We determine the biaxial strain in the (001) plane at which V6PdPt (P4/mmm) has a density of states near the Fermi level of 1.35 states/eV per atom. The tolerance is 0.01 states/eV per atom. Calculations use PBE as implemented in VASP. Calculations are available only at -1, -0.5, 0, +0.5 and +1 %.

At 0 %, the first calculation yields 1.29 states/eV per atom. This value is too low. One run does not show the direction, so we try +0.5 %. It gives 1.32 states/eV per atom. Fitting a straight line to the last two points gives roughly +1.00 %. The nearest setting we can use is +1 %. It returns 1.35 states/eV per atom. The search is complete after three runs, as this result lies within the tolerance.